### Finding the share of Te replaced by Se that gives BaTe (rock salt) a chosen density

We seek the share of Te replaced by Se at which BaTe (rock salt) has a density of 5.26 g/cm³, to within 0.01 g/cm³. The answer comes from PBEsol calculations run in SIESTA 5.4.2. No settings other than 0, 25, 50, 75 and 100 % can be run.

A first run at 50 % gives 5.15 g/cm³. The value so far falls short of the target. To find the direction, a second run is made at 25 %, which gives 5.20 g/cm³. Since the last step fell short, the setting is pushed further to 0 %. The result is 5.26 g/cm³. This result is within the tolerance. No further run is needed.